Our task is to find the biaxial strain in the (001) plane that brings the volume per atom of La2In8Ir (P4/mmm) to 27.060 Å³, within 0.060 Å³. Each trial is a calculation with optB88-vdW, run in SIESTA. Only a fixed set of settings can be run: 0, +1.2, +2.4 and +3.6 %.

The search begins at 0 %, and this run gives 25.993 Å³. Here the result is too low. Since stretching a crystal usually gives it more volume, we can tell where to look rather than guess. The next run uses +1.2 %, and it yields 26.366 Å³. A straight line through the last two runs reaches the target at about +3.4 %. The nearest available setting is +3.6 %, which gives 27.101 Å³. That value is near enough to the target, so we stop after three runs.